Tuning the density of states near the Fermi level of Si9GeSnC (Cm) through the share of Si replaced by Co

The aim is to find the share of Si replaced by Co at which the density of states near the Fermi level of Si9GeSnC (Cm) reaches 0.30 states/eV per atom within 0.01 states/eV per atom. Each run uses r2SCAN in the unnamed plane-wave code. Before these calculations, the structures were relaxed with PBEsol. Only the settings 0, 3.7, 5.56 and 11.11 % are available for calculation.

At 0 %, the first run yields 0.10 states/eV per atom. A value that is too low at the end of the range leaves only one direction open. This was the case for the first run. The next run used 5.56 %. The calculation gave 0.20 states/eV per atom. A straight line through the last two runs reaches the target at about 11.1 %. The nearest available setting is 11.11 %, which gives 0.30 states/eV per atom. This is within the tolerance. The search is complete.